## A search over the strain along [010] under uniaxial stress for a target volume per atom of CoWP (Pnma)

This search targets a volume per atom of 12.01 Å³ (within 0.01 Å³) for CoWP (Pnma) by varying the strain along [010] under uniaxial stress. All runs use r2SCAN in VASP 6.6.1. For this question I was limited to -1, -0.5, 0, +0.5 and +1 %.

At 0 %, the first calculation yields 11.96 Å³.
At this point my result was too low. It is known that stretching a crystal usually gives it more volume, so the next setting I chose was +0.5 %, and it yielded 11.98 Å³.
Drawing a straight line through the two most recent results, I place the target at about +1.25 %. The calculation at +1 %, the closest setting available, yields 12.01 Å³.
This is close enough to 12.01 Å³ to meet the tolerance, and I stopped there.